We sought which of 16 crystals of space group R3m has an effective hole mass of 0.22 mₑ, within 0.02 mₑ, calculating the effective hole mass one candidate at a time with r2SCAN in GPAW 26.7.0. The geometries were taken from earlier relaxations performed with PBEsol.

For each candidate, the table below gives the band gap obtained in earlier calculations.

```
candidate,band gap (eV)
AlBP2,0.72
AlIn3Sb3As,0.44
AlInP2,1.68
CsLiTa2O6,3.16
SiSnC2,1.23
TaCu3SeS3,1.97
B12SbP,2.80
AlIn3P4,1.54
MnZnS2,1.01
AlGaO3,3.68
GaBP2,0.62
CuTeCN,1.49
Al2AsP,1.72
ZrTiPb2O6,2.95
ScGaO3,2.61
GaAlN2,3.36
```

In earlier results for crystals of space group R3m, crystals with a larger band gap mostly had a larger effective hole mass as well, which guides the selection here.

Calculated first, ScGaO3 has an effective hole mass of 0.73 mₑ. The value lies above the target, and the next candidate, MnZnS2, has a smaller band gap of 1.01 eV. It yields 0.48 mₑ. As the result is too high, AlIn3Sb3As was taken next because of its smaller band gap, 0.44 eV, and it gives 0.21 mₑ. This crystal is therefore the one that was looked for, and the search ends after three runs.